# Adjusting the biaxial strain in the (001) plane to set the volume per atom of Fe5Co4Pd (P4/mmm)

The task here is to find the biaxial strain in the (001) plane at which the volume per atom of Fe5Co4Pd (P4/mmm) comes to 11.42 Å³, within 0.01 Å³. We answer it by calculation with PBEsol in VASP 6.6.1. Only a discrete set of settings can be examined here, namely -0.5, 0, +0.5 and +1 %.

The first run, at +0.5 %, gives 11.47 Å³. The value so far is too high. Since stretching a crystal usually gives it more volume, the next setting lies on the side that corrects this, and it is −0.5 %. It gives 11.39 Å³. By a linear estimate from the two latest runs the target lies at about −0.13 %, so the next run is made at 0 %, the nearest setting available. It gives 11.43 Å³. This is close enough to the target, and no further run is needed.